Which of 10 crystals that contain zinc has a volume per atom of 24.5 Å³, within 0.3 Å³? We calculate the volume per atom for one candidate at a time. Each run uses HSEsol in VASP 6.6.1. The mean atomic mass is already known for each candidate. The table lists it.

```
candidate   structure  mean atomic mass (u)
ZnGeAs2         I-42d                 71.96
Zn3HgSe4        P-4m2                 89.08
MgZnCd2Te4         Pm                103.11
ZnBeTe2        Pmc2_1                 82.40
Zn2GeSnAs4        I-4                 77.72
ZnHgSeS          P3m1                 94.25
Zn3CdSe4        P-4m2                 78.05
ZnBeS2         Pmc2_1                 34.63
ZnCdTe2        Pmc2_1                108.25
ZnSnAs2         I-42d                 83.48
```

The choice is guided by earlier results for crystals that contain zinc. In those, the mean atomic mass and the volume per atom mostly increase together. A higher mean atomic mass therefore points to a larger volume per atom.

Zn2GeSnAs4 is calculated first. Its volume per atom is 23.4 Å³. This is too low. So we pick a crystal with a higher mean atomic mass: ZnBeTe2, with 82.40 u. It gives 24.8 Å³. The value agrees with 24.5 Å³ within the tolerance. So this crystal is the one we wanted.